Selection of a crystal from crystals that contain germanium for a set minimum direct gap

Among 15 crystals that contain germanium, a crystal with a minimum direct gap of 4.6 eV, to within 0.2 eV, was sought. Candidates were calculated one after another with r2SCAN, using the unnamed plane-wave code. Values of the mean nearest-neighbour distance for each candidate were available from earlier calculations and are listed in the following table.

\begin{tabular}{lrr}
\hline
candidate & structure & mean nearest-neighbour distance (Å) \\
\hline
ZnCu2GeS4 & I-4 & 2.27 \\
K2Na2GeSe4 & Fddd & 2.68 \\
Hf4PdPt3Ge4 & P-43m & 2.65 \\
Si9Ge3N16 & P1 & 1.74 \\
Ge8Te4SeS3 & R-3m & 2.81 \\
HfSiGe2O8 & Pmmm & 1.87 \\
TiGeO4 & P6\_3mc & 1.74 \\
Ca2GeO4 & I4/mmm & 1.98 \\
GeSnTeSe & R3m & 2.83 \\
Ge2N2O & Cmc2\_1 & 1.78 \\
Zn2GeO3 & P3m1 & 1.97 \\
HfGe2N4 & R3m & 1.97 \\
Ge3Sn3P8 & R3 & 2.39 \\
GeSe2 & C222\_1 & 2.37 \\
GeS2 & I-42d & 2.23 \\
\hline
\end{tabular}

Earlier work on crystals that contain germanium had shown a general tendency for a larger mean nearest-neighbour distance to accompany a smaller minimum direct gap, and the search followed this tendency.

Starting with Ge3Sn3P8, the calculation gave 0.3 eV. As the value fell short of the target, the next candidate was Si9Ge3N16, whose mean nearest-neighbour distance was smaller at 1.74 Å. The result was 4.6 eV. This crystal satisfied the requirement of 4.6 eV, and the search closed after two runs.